# Screening crystals of space group P3m1 for a set Fermi velocity

We have 14 crystals of space group P3m1 and want one with a Fermi velocity of 8.6 ×10⁵ m/s, give or take 0.2 ×10⁵ m/s. Each candidate gets its own PBE calculation in FLEUR MaX-R8.1. The atomic positions and cell shapes are relaxed beforehand with PBEsol. We already know the mean atomic mass for all candidates. Here are the values.

| candidate | mean atomic mass (u) |
|---|---|
| NbAlC2 | 36.0 |
| NbAlCN | 36.5 |
| ZrWN | 96.4 |
| HfWN | 125.4 |
| NiIr2Ru | 136.1 |
| TiNbB | 50.5 |
| AuPdSnBi | 157.8 |
| InAuSe2 | 117.4 |
| B2SbN | 39.3 |
| NbMoCN | 53.7 |
| AgAuPdSn | 132.5 |
| In2AsN | 79.6 |
| GaAuPdSb | 123.7 |
| TiWN | 81.9 |

Among crystals of space group P3m1, a higher mean atomic mass mostly goes with a higher Fermi velocity, according to earlier results. The search uses this to pick its next candidate.

1. The first candidate is B2SbN, and its Fermi velocity comes out at 4.3 ×10⁵ m/s.
2. To raise the value, we try GaAuPdSb, with a mean atomic mass of 123.7 u, which is higher. It returns 8.5 ×10⁵ m/s.

That matches the target of 8.6 ×10⁵ m/s, and the search ends after two runs.